Using GPAW with PBE+D3(BJ), we change the strain along [11-20] under uniaxial stress for Ga8Te2Se5S (P3m1) until its minimum direct gap lies within 0.01 eV of 0.32 eV. Only -1.5, -1, -0.5 and 0 % are available as settings for the runs.

The first run, at 0 %, gives 0.39 eV. The first run used an end setting of the range and its result was too high, so only settings on one side remain. The next is -0.5 %, which gives 0.35 eV.

A straight line through the last two runs reaches the target near -0.87 %. The nearest available setting is -1 %, which gives 0.32 eV. That meets the target 0.32 eV within the tolerance. Search complete after three runs.